# Reaching a target density in MgO (rock salt) through the share of Mg replaced by Zn

The task is to find the share of Mg replaced by Zn that gives MgO (rock salt) a density of 4.55 g/cm³ within 0.20 g/cm³. Each run is a PET-MAD-S 1.6+D3(BJ) calculation in UPET 0.3.1. We can run the calculations at 0, 25, 50, 75 and 100 % and at no other setting.

Starting at 100 %, the result is 7.06 g/cm³. The first result, taken at the outermost setting, exceeded the target. The search can only move one way from there, so 75 % followed, giving 6.21 g/cm³. Linearly, the last two runs point to about 26 %. The nearest setting is 25 %, and the calculation there gives 4.54 g/cm³. That meets the target of 4.55 g/cm³: at 25 % the value is 4.54 g/cm³, after three runs in total.

Here are all the runs described above, in the order they were made:

\begin{tabular}{lr}
\hline
share replaced (\%) & density (g/cm³) \\
\hline
100 & 7.06 \\
75 & 6.21 \\
25 & 4.54 \\
\hline
\end{tabular}